We now ask which of 15 crystals of the NiAs type has a lattice parameter a of 4.40 Å, within 0.06 Å, calculating the lattice parameter a for one candidate at a time with PBE in VASP. The mean atomic mass of each candidate is known beforehand and is listed below.

| candidate | mean atomic mass (u) |
|---|---|
| RuSi | 64.58 |
| NaSb | 72.38 |
| RhSn | 110.81 |
| PbTe | 167.40 |
| NbN | 53.46 |
| TiS | 39.96 |
| RhPb | 155.06 |
| FeAs | 65.38 |
| TaC | 96.48 |
| ZrN | 52.62 |
| DyBi | 185.74 |
| RhBi | 155.94 |
| SiPb | 117.64 |
| ZrAs | 83.07 |
| WP | 107.41 |

For crystals of the NiAs type, earlier results suggest that the mean atomic mass and the lattice parameter a tend to rise together: a higher mean atomic mass mostly comes with a larger lattice parameter a. This helps us choose among the candidates.

The search opens with RhPb, whose calculated lattice parameter a is 4.11 Å. To raise the result, a candidate with a higher mean atomic mass is selected: DyBi (185.74 u), giving 4.41 Å. That falls within the tolerance, so the search ends here with this crystal after two runs.